Which of the crystals that contain oxygen has the density we need

My goal was to find, among 10 crystals that contain oxygen, one whose density comes to 2.573 g/cm³ within 0.200 g/cm³. I ran PBE calculations in the unnamed code for one candidate at a time.

I already had the mean atomic mass for all of them:

```
candidate   structure  mean atomic mass (u)
MoO3           P6/mmm                 35.99
BaHfTi2O6      P4/mmm                 50.75
ScAl2GaO6          R3                 26.46
Na4SiGeSO5         Cm                 25.39
ZrHfPb2O6      P4/mmm                 78.01
AlGa2InO6          Cm                 37.72
SnSiO4          P-3m1                 35.13
W3MoO12            P4                 52.47
Mg4Hg3O7         R-3m                 57.93
BaSrIn2O5          Cc                 59.40
```

Earlier results for crystals that contain oxygen show that those with a higher mean atomic mass mostly have a higher density, so I used that to guide my choice.

I started with Mg4Hg3O7, whose density came out at 8.152 g/cm³. The result exceeded the target, and a candidate with a lower mean atomic mass was chosen, Na4SiGeSO5 at 25.39 u. This gave 2.663 g/cm³. So this one fits, and I did not need to look further.